Biaxial strain in its plane as a means of setting the film height of GeSb2Te4 (single layer)

For GeSb2Te4 (single layer), we seek the biaxial strain in its plane that yields a film height of 10.788 Å to within 0.010 Å, by means of PBEsol calculations in Quantum ESPRESSO. The search is restricted to the discrete settings -0.75, 0, +0.75 and +1.5 %.

The first calculation, at 0 %, gives 10.931 Å. This exceeds the target, and a single run does not indicate the direction of change, so a second run is performed at +0.75 %, giving 10.855 Å. A linear estimate based on the last two runs places the target near +1.41 %. The closest setting available is +1.5 %, which yields 10.783 Å. The result agrees with 10.788 Å to within the tolerance, so the search ends here, after three runs in total.